The band gap of crystals of space group Pmn2_1 that contain sulfur and the search for a target value

Among 8 crystals of space group Pmn2_1 that contain sulfur, we looked for a band gap of 1.189 eV, within 0.070 eV. The band gap was computed with HSEsol in VASP for one candidate at a time. Before these calculations, the structures were relaxed with PBEsol.

The table gives the mean atomic mass, known beforehand for all candidates.

| candidate | mean atomic mass (u) |
|---|---|
| Cu2BiSbS4 | 73 |
| Pb2SeS | 131 |
| Li2CdSnS4 | 47 |
| GaInS2 | 62 |
| Cu2ZnSnS4 | 55 |
| FeTeS | 72 |
| FeSeS | 56 |
| Li2CdGeS4 | 41 |

Earlier results for crystals of space group Pmn2_1 that contain sulfur show that those with a higher mean atomic mass mostly have a smaller band gap. We used this to guide the choice.

We began with GaInS2, which gives 2.031 eV.

The value is too high. The next candidate, FeTeS, has a higher mean atomic mass of 72 u and gives 1.176 eV.

It is therefore the crystal we were looking for. The search took two runs.